**Finding the biaxial strain in the (0001) plane at which HfTe2 (CdI2 type) reaches a target mean nearest-neighbour distance**

For HfTe2 (CdI2 type), which biaxial strain in the (0001) plane brings the mean nearest-neighbour distance to 2.876 Å, within 0.001 Å? We calculate it with PBE+rVV10L, using VASP. The available runs are at -2, -1, 0, +1 and +2 % only.

The first calculation is at 0 %, and it gives 2.888 Å. We are too high at the moment. We know that stretching a crystal usually moves its atoms apart. That points to -2 %, which gives 2.876 Å. That is inside the tolerance. No further runs are needed.